### The refractive index of La2O3 (P-3m1) as a function of share of La replaced by Y: locating the target

We want the share of La replaced by Y at which the refractive index of La2O3 (P-3m1) comes to 2.061, give or take 0.004, and we are finding it with r2SCAN in the unnamed plane-wave code. The available settings are 0, 25, 50, 75 and 100 %, and nothing in between can be run.

We started at 25 % and got 2.094.

Since the value is too high and one run can't show the direction, we checked 50 % as well, which gives 2.071.

The last step helped but did not reach the target, so we continued to 75 %. The result is 2.053.

The search ends without a match. The target of 2.061 falls between the results for 50 % and 75 %, two neighbouring settings, yet both miss the tolerance. 75 % comes closest at 2.053, and interpolating linearly puts the target at roughly 64 %.